## Finding the biaxial strain in the (0001) plane that gives GaSe (R3m) a wanted maximum zone-centre phonon frequency without LO shift

We want the maximum zone-centre phonon frequency without LO shift of GaSe (R3m) to be 285.26 cm⁻¹, within 0.60 cm⁻¹, and vary the biaxial strain in the (0001) plane to get there. The calculations use rVV10 in the unnamed code. The calculations are limited to -0.75, 0, +0.75 and +1.5 %, and no other settings are possible.

We start at 0 % and obtain 286.81 cm⁻¹. The value is above the target. With a single point the direction is not yet known, so we try +1.5 % next and get 280.55 cm⁻¹. Since the results at 0 % and +1.5 % bracket the target, we try +0.75 %, which lies in between, and get 283.69 cm⁻¹. The best that the available settings offer is 0 %, with 286.81 cm⁻¹, and that is still outside the tolerance. The target 285.26 cm⁻¹ lies between the results for the neighbouring settings 0 % and +0.75 %. A straight line through those two results crosses the target at about +0.37 %.